Search among crystals that contain oxygen for a specified band gap

Target: a band gap of 3.603 eV, within 0.090 eV, among 13 crystals that contain oxygen. Each candidate is calculated in turn with WC in GPAW 26.7.0. The table below lists the formation energy of each candidate, taken from earlier calculations.

```json
[
  {"candidate": "MgZnO2 (R3m)", "formation energy (eV/atom)": -2.055},
  {"candidate": "ScTaO4 (I-4m2)", "formation energy (eV/atom)": -3.234},
  {"candidate": "LaYGa2O6 (R32)", "formation energy (eV/atom)": -2.742},
  {"candidate": "ScGaO3 (R3c)", "formation energy (eV/atom)": -2.736},
  {"candidate": "ZnGeO3 (R3c)", "formation energy (eV/atom)": -1.581},
  {"candidate": "YScO3 (P3m1)", "formation energy (eV/atom)": -3.569},
  {"candidate": "Cu2PbO2 (I4_1/amd)", "formation energy (eV/atom)": -0.590},
  {"candidate": "LuTaO4 (I-4m2)", "formation energy (eV/atom)": -3.211},
  {"candidate": "Na2TaNbO6 (R3)", "formation energy (eV/atom)": -2.636},
  {"candidate": "HfGeO3 (cubic perovskite)", "formation energy (eV/atom)": -2.141},
  {"candidate": "SiSn6O8 (F-43m)", "formation energy (eV/atom)": -1.601},
  {"candidate": "BaTiO3 (cubic perovskite)", "formation energy (eV/atom)": -3.188},
  {"candidate": "PbTiO3 (cubic perovskite)", "formation energy (eV/atom)": -2.344}
]
```

Within crystals that contain oxygen, the formation energy and the band gap have tended to move in opposite directions: those with a higher formation energy mostly have a smaller band gap. This informs the choice.

Cu2PbO2 was calculated first and gives 0.670 eV. Since the result falls short, BaTiO3 is chosen for its lower formation energy of -3.188 eV/atom. Result: 1.768 eV. The value is below target. A lower formation energy should help, so YScO3 (formation energy -3.569 eV/atom) was run next and gives 3.641 eV. This is the crystal the search was looking for, so it ends here.